To find the pressure that gives GeSn2Pb3 (P3m1) a lattice parameter a of 4.55 Å within 0.01 Å, I ran a series of PBE calculations with GPAW. Only a fixed set of settings could be run, namely 0, 2, 4 and 6 GPa.

My first calculation was made at 0 GPa and gave 4.71 Å. The last result was too high, and because pressure usually shortens the lattice parameters, the following run used 4 GPa. It returned 4.55 Å. The result meets the target of 4.55 Å within the tolerance, which ended the search after two runs.